This brief seeks the biaxial strain in the (0001) plane that brings the mean nearest-neighbour distance of SiSn3 (P3m1) to 2.6933 Å within 0.0010 Å, using PBE+D3 in VASP 6.6.1. Calculations are restricted to -3, -2, -1 and 0 %, with no values in between.

The search starts at 0 %, which gives 2.7040 Å.
The value so far is too high. Since stretching a crystal usually moves its atoms apart, the next setting is -1 %, which gives 2.6934 Å.
The result is close enough to the target, and no further runs are needed.